### Which of the crystals that contain aluminium meets the mean nearest-neighbour distance requirement

The goal is a mean nearest-neighbour distance of 2.00 Å, within 0.03 Å, and the candidates are 17 crystals that contain aluminium. Calculations with r2SCAN in the unnamed code are done for one candidate at a time.

For each candidate, the mean atomic mass is already known and is given in the following table.

```
candidate,structure,mean atomic mass (u)
AlBO3,R-3c,17
Al3NiCuRh,Amm2,51
AlGaInP3,P6_3mc,51
ZnAlSbTe,R3m,85
Al2GaN3,Cmc2_1,28
TiTaVAl5,P4/mmm,52
TaAl3Ru2,P4mm,77
LaYAl2O6,I-42m,38
AlIn2AsP2,P3m1,66
Al3Ga3As4P2,P1,54
Al10Cu3PtRh,Pm,51
AlCu2Au,Heusler,88
Y2Sc2AlIn3N8,P2,47
TaAlWMo,F-43m,122
AlGa4Sb3P2,Cm,73
AlWSe3S,Amm2,80
Nb3Al2Mo3,R32,78
```

Earlier results for crystals that contain aluminium show that those with a higher mean atomic mass mostly have a larger mean nearest-neighbour distance. This guides the choice of candidates.

First, Nb3Al2Mo3 is calculated, giving 2.60 Å.

That is too high. A candidate with a lower mean atomic mass is needed, so Al2GaN3 (28 u) comes next and gives 1.90 Å.

A straight line through the last two results puts the target at a mean atomic mass of about 35 u. Of the candidates left, LaYAl2O6 comes nearest, at 38 u, and it gives 2.00 Å.

With this result, the search for a crystal near 2.00 Å is complete.